The biaxial strain in the (110) plane is sought at which the band gap of K2HgO2 (I4/mmm) comes to 3.497 eV, within 0.004 eV. The band gap is calculated with HSE06@PBE in GPAW. Structures: relaxed with PBEsol before these calculations. Runs can be made only at -3, -2, -1 and 0 %.

The first run is at 0 % and gives 3.575 eV. Since the first run already sat at an end of the range and came out too high, every remaining candidate lies on one side of it. Next: -1 %. Result: 3.549 eV. The last two runs, joined by a straight line, put the target near -3.0 %. Run at -3 %, the closest available: 3.495 eV. This is within the tolerance, and the search ends.